For Al2SeS (R3m), the pressure is varied until the band gap comes to 1.186 eV within 0.020 eV. Method: r2SCAN+rVV10, program: VASP 6.6.1. Runs are possible only at the following settings: 0, 1.5, 3 and 4.5 GPa.

The search begins at 0 GPa, which gives 1.585 eV.

The first run was made at an end of the available range and gave a value that was too high, so only settings on one side remain. 1.5 GPa was run next and gave 1.407 eV.

By a straight line through the two latest results, the target lies at about 3.4 GPa. The run at 3 GPa, nearest to it, gives 1.284 eV.

The last two runs, joined by a straight line, put the target near 4.2 GPa. At 4.5 GPa, the nearest available setting, 1.188 eV is obtained.

The value is within the tolerance, and the search was stopped here, after four runs.